**The minimum direct gap of crystals of three elements and the search for a target value**

Among 9 crystals of three elements, we look for one whose minimum direct gap comes to 3.862 eV, with a tolerance of 0.100 eV. We compute the minimum direct gap candidate by candidate, using vdW-DF-cx in SIESTA. The crystal structures come from an earlier relaxation with PBEsol. Before the search, we collect the known mean atomic mass of every candidate in a table.

| candidate | structure | mean atomic mass (u) |
|---|---|---|
| Pb3Te2Se | P3m1 | 159.3 |
| Ba2SnO4 | Pnma | 65.3 |
| RhAsTe | P2_13 | 101.8 |
| NbAlO4 | C2/m | 30.6 |
| Si5GeN8 | I-4 | 23.2 |
| ZnBeO2 | I-42d | 26.6 |
| TiGeO4 | Cmmm | 30.7 |
| TlSbO3 | R-3 | 74.8 |
| Ga3AsP2 | Cmc2_1 | 57.7 |

Earlier results show a trend for crystals of three elements. When their mean atomic mass is higher, their minimum direct gap is mostly smaller, so I let this guide the choice.

The search opens with TlSbO3, which gives 2.491 eV.

Because the result is too low, we move to a lower mean atomic mass and choose Si5GeN8 (23.2 u). Its result is 3.802 eV.

This matches 3.862 eV within the tolerance, so the search ends here after two runs.